# Search among crystals with the half-Heusler structure that contain tin for a crystal with a prescribed linear thermal expansion coefficient at 300 K

The search concerned 11 crystals with the half-Heusler structure that contain tin. A linear thermal expansion coefficient at 300 K of 17.6 ×10⁻⁶/K, with a tolerance of 0.4 ×10⁻⁶/K, was to be found, and the candidates were calculated one at a time at the PBEsol level with VASP. Values of bulk modulus from earlier calculations are collected below for all candidates.

| candidate | bulk modulus (GPa) |
|---|---|
| MgCuSn | 72 |
| HfPdSn | 138 |
| HfNiSn | 139 |
| LuZnSn | 68 |
| LuAuSn | 96 |
| ZrPdSn | 132 |
| LiInSn | 39 |
| MgAuSn | 78 |
| TiPtSn | 152 |
| MgAgSn | 65 |
| ScAgSn | 87 |

For crystals with the half-Heusler structure that contain tin, it was found earlier that the linear thermal expansion coefficient at 300 K is mostly smaller where the bulk modulus is higher. This trend is used in selecting candidates. HfPdSn was calculated first, yielding a linear thermal expansion coefficient at 300 K of 7.6 ×10⁻⁶/K. Since the last result was too low, a candidate with a lower bulk modulus was taken. For MgAgSn (65 GPa), 16.3 ×10⁻⁶/K was obtained. A result below the target was obtained, so LiInSn was selected, having a lower bulk modulus of 39 GPa. The calculation gave 17.4 ×10⁻⁶/K. This crystal meets the tolerance and is recorded as the result of the search, which required three runs.